Tuning ScAl2InN4 (P3m1) to a chosen minimum direct gap by varying the biaxial strain in the (10-10) plane

We want to find the biaxial strain in the (10-10) plane that brings the minimum direct gap of ScAl2InN4 (P3m1) to 2.70 eV, give or take 0.01 eV, using HSE06 in the unnamed code. The geometries used here come from an earlier relaxation with PBE. Runs can be done at -1, 0, +1 and +2 %, but not at any setting in between or beyond.

Our starting point is 0 %, which gives 2.68 eV.
We are below the target, and with only one run we cannot say which way to go. Trying -1 % gives 2.70 eV.
That falls close enough to 2.70 eV, and the search is done.